**Which of the crystals of space group C2/m has the target density?**

We look for a crystal with a density of 6.9 g/cm³, give or take 0.2 g/cm³, among 11 crystals of space group C2/m. The density is computed for one candidate after another, with PBE in SIESTA 5.4.2. Below is the mean atomic mass for all candidates, known before the search starts.

| candidate | mean atomic mass (u) |
|---|---|
| Na5In3O4 | 44 |
| Ba2LaNbS6 | 70 |
| Zr2Cr2ReW | 109 |
| Li5TaO5 | 27 |
| Li3Al2GaO6 | 20 |
| Al4Ni | 33 |
| Ni3Sn2Sb2 | 94 |
| Hg2P3 | 99 |
| Nb3WO8 | 49 |
| Na6LiAgS4 | 32 |
| InCu7O4 | 52 |

Among crystals of space group C2/m, a higher mean atomic mass has mostly gone with a higher density in earlier results. We use that to guide the choice. To start, we calculate Zr2Cr2ReW and get 10.9 g/cm³. The value lies above the target, and InCu7O4, whose mean atomic mass of 52 u is lower, is tried next. The result is 5.9 g/cm³. A linear estimate based on the last two results gives a mean atomic mass of roughly 63 u. Among those left, Ba2LaNbS6 is closest at 70 u. Its result is 4.2 g/cm³. This time the rule of thumb did not hold: Ba2LaNbS6 took us further from the target. So the mean atomic mass is not all that matters here. The search goes on. To bring the value up, we take Hg2P3, which has a higher mean atomic mass (99 u). This gives 6.9 g/cm³. That fits the target of 6.9 g/cm³, so this crystal is the answer.